Goal: pick, from 12 crystals that contain niobium, a crystal with an elastic constant C11 of 154.7 GPa within 10.0 GPa. The elastic constant C11 comes from PET-OMat-S runs in UPET, one candidate at a time.

The following table gives the formation energy of the candidates, taken from earlier calculations.

| candidate | formation energy (eV/atom) |
|---|---|
| TaNb (R-3m) | 0.288 |
| ZrNb2 (cubic Laves) | 0.042 |
| NbFeN2 (P-4m2) | -0.441 |
| NbCr2WN2 (P4mm) | -0.432 |
| HfTaNbN3 (P3m1) | -1.228 |
| Ta2Nb3P5 (P-6m2) | -0.963 |
| TaNb (CsCl type) | 0.005 |
| Nb5VN6 (P-6m2) | -1.048 |
| NbMoSiC (P3m1) | -0.219 |
| NbSi2SnC2 (P3m1) | 0.373 |
| HfNbMo2C2 (P3m1) | -0.392 |
| Ti2Nb3CrN6 (P3m1) | -1.131 |

The choice draws on earlier results for crystals that contain niobium: where the formation energy is higher, the elastic constant C11 is mostly lower. The search begins with Nb5VN6. Its elastic constant C11 comes out at 534.0 GPa. Too high. The next choice is TaNb (R-3m), with a higher formation energy of 0.288 eV/atom, and it returns 150.1 GPa. The result lies within the tolerance, so this is the crystal we look for, found after two runs.